Identifying a crystal with the required Young's modulus among crystals of space group Cm

The aim is to identify which of 9 crystals of space group Cm has a Young's modulus of 35.8 GPa, within 3.0 GPa. The Young's modulus is calculated for one candidate at a time, using PET-MAD-S 1.6 in UPET 0.3.1.

The following table gives the mean nearest-neighbour distance of each candidate, taken from previous calculations.

```
candidate     mean nearest-neighbour distance (Å)
Mg4TeS3                                      2.50
Si4Ge4PbC                                    2.25
Zn3CdTeSeS2                                  2.43
Al2InAsP2                                    2.41
Mg2Cd3Te3Se2                                 2.68
MgCd3Se2S2                                   2.53
Al6As3P2N                                    2.24
Al3AsP2                                      2.38
Cd10Te8SeS                                   2.76
```

In earlier results for crystals of space group Cm, those with a larger mean nearest-neighbour distance have mostly shown a lower Young's modulus. The search makes use of this relation when selecting candidates. Starting with Zn3CdTeSeS2, the result obtained is 63.1 GPa. Since the result exceeds the target, the next candidate should have a larger mean nearest-neighbour distance. MgCd3Se2S2, at 2.53 Å, is selected and yields 44.0 GPa. The target has been exceeded, which calls for a larger mean nearest-neighbour distance. The next candidate is Mg2Cd3Te3Se2, with 2.68 Å, and the result is 38.3 GPa. This crystal meets the criterion, and no further candidates need to be examined.